Choosing from crystals that contain niobium by mean nearest-neighbour distance

The question is which of 10 crystals that contain niobium has a mean nearest-neighbour distance of 2.85 Å, within 0.02 Å. The mean nearest-neighbour distance is calculated with MACE-MPA-0 in MACE, one candidate at a time.

For every candidate, the mean atomic mass is known in advance:

```json
[
  {"candidate": "TaNb2Re", "structure": "P2/m", "mean atomic mass (u)": 138},
  {"candidate": "Nb2CoCu", "structure": "P4/mmm", "mean atomic mass (u)": 77},
  {"candidate": "ZrNbGeO6", "structure": "P3m1", "mean atomic mass (u)": 39},
  {"candidate": "NbCo2", "structure": "cubic Laves", "mean atomic mass (u)": 70},
  {"candidate": "HfTa2Nb2N5", "structure": "I4mm", "mean atomic mass (u)": 80},
  {"candidate": "TiNbAl2", "structure": "Cmmm", "mean atomic mass (u)": 49},
  {"candidate": "TaNb", "structure": "R-3m", "mean atomic mass (u)": 137},
  {"candidate": "TiNbN2", "structure": "P-3m1", "mean atomic mass (u)": 42},
  {"candidate": "HfTaNb2N4", "structure": "R-3m", "mean atomic mass (u)": 75},
  {"candidate": "Hf4TaNb2VN8", "structure": "Fmm2", "mean atomic mass (u)": 78}
]
```

The choice of candidates rests on earlier results for crystals that contain niobium: those with a higher mean atomic mass mostly have a larger mean nearest-neighbour distance.

TiNbN2 comes first. The calculation gives 2.16 Å. The result is below the target, so I took TaNb, with a higher mean atomic mass of 137 u. It gives 2.84 Å. This is the crystal in question. The search is finished after two runs.